The question is at which share of As replaced by Sb the band gap of Al5GaAs5P (Pm) comes to 1.344 eV, within 0.050 eV. The runs use vdW-DF-C09 in SIESTA 5.4.2. The structures used here come from a relaxation with PBE. That step came first. The available settings are 0, 40, 60, 80 and 100 %. No other setting can be run.

Start at 100 %. The run gives 0.451 eV. The first run used a setting at one end of the range. Its value was too low. Only settings on one side remain. The next run uses 80 %. It gives 0.467 eV. The value moved toward the target but did not reach it. So the run at 40 % goes further. It gives 0.590 eV. The last step went the right way, but not far enough. The next run is at 0 %. It gives 1.360 eV. The target 1.344 eV is met within the tolerance. The search ends here.